Our goal: tune the biaxial strain in the (110) plane until the in-plane stress of NbAs (I4_1md) comes to 6.57 GPa, to within 0.80 GPa. Each run is a vdW-DF3-opt2 calculation done in Quantum ESPRESSO. The settings we can run are -2, -1, +1 and +2 %, and those are the only ones available to us.

First we try -1 %. The result is -4.03 GPa. Here the physics tells us where to go: more stretching needs more tensile stress. Our value is too low, so we step to +1 % and get 3.79 GPa. A straight line through the last two runs reaches the target at about +1.7 %. The nearest setting we can use is +2 %, and it gives 7.12 GPa. Close enough, so no further runs are needed.